Aim of this experiment: find, among 10 crystals of space group Pnnm, one with a minimum optical phonon frequency of 118.2 cm⁻¹ (tolerance 4.0 cm⁻¹). Method: WC in SIESTA, one candidate after the other.

We begin from values obtained in earlier calculations. The mean nearest-neighbour distance of each candidate is shown below.

```
candidate  mean nearest-neighbour distance (Å)
RuAs2                                   2.4492
NiCuSn2                                 2.5626
CoCuSn2                                 2.5498
CuAgSn2                                 2.6816
FeTe2                                   2.5437
FeSe2                                   2.3503
CuPdSn2                                 2.6636
InS                                     2.5466
InTe                                    2.9356
InSe                                    2.6777
```

Among crystals of space group Pnnm, a larger mean nearest-neighbour distance mostly goes with a lower minimum optical phonon frequency, as earlier results show. We use this to choose which candidate to calculate.

Run 1: InS, which gives 37.6 cm⁻¹. We are below the target and go to a smaller mean nearest-neighbour distance: the calculation for FeSe2, with a mean nearest-neighbour distance of 2.3503 Å, yields 147.0 cm⁻¹. A straight line through the two latest points gives a mean nearest-neighbour distance of about 2.4020 Å. The nearest candidate left is RuAs2 (2.4492 Å), which gives 126.9 cm⁻¹. Linear estimate from the last two points: a mean nearest-neighbour distance of about 2.4920 Å. The closest remaining candidate is FeTe2, at 2.5437 Å, and it yields 120.8 cm⁻¹. Hence this crystal is the one we set out to find, and the search ends.